Which of these 12 crystals that contain magnesium has a minimum direct gap of 1.76 eV, give or take 0.20 eV? We work through them one by one with PBE+D3 runs in Quantum ESPRESSO 7.5. The structures used here were relaxed with PBEsol first.

We already have the mean atomic mass for all candidates, listed here:

```
candidate,mean atomic mass (u)
Mg2SiO4 (P-3m1),20
MgPb3Te2Se2 (P3m1),132
Mg2TeS (P3m1),52
Mg2Zn3Se2S3 (R3m),50
Mg2SiO4 (spinel),20
Mg2SiO4 (Pnma),20
MgCd2Te3 (Imm2),105
MgZn2Te3 (P3m1),90
MgO (wurtzite),20
MgCd2SeS2 (P3m1),65
Mg3P2 (P-3m1),27
Mg3Cd2Te2Se3 (R3m),79
```

The choice is guided by earlier results for crystals that contain magnesium, where a higher mean atomic mass mostly came with a smaller minimum direct gap.

The first run is Mg2SiO4 (spinel), giving 5.08 eV. Since the value exceeds the target, the next candidate is MgCd2Te3, whose mean atomic mass is higher at 105 u. Its result is 1.29 eV. The linear estimate points to a mean atomic mass of about 94 u. Closest among the rest is MgZn2Te3, with 90 u. Result: 1.45 eV. From a straight line through the last two results, we'd want a mean atomic mass near 61 u. MgCd2SeS2 comes nearest (65 u) and gives 1.12 eV. Not what the rule of thumb predicted: MgCd2SeS2 is further off. Mean atomic mass isn't everything here. On to the next. Since that is too low, Mg2Zn3Se2S3 is run next for its lower mean atomic mass (50 u). It gives 1.94 eV. This one fits 1.76 eV within the tolerance, so the search ends here after five runs.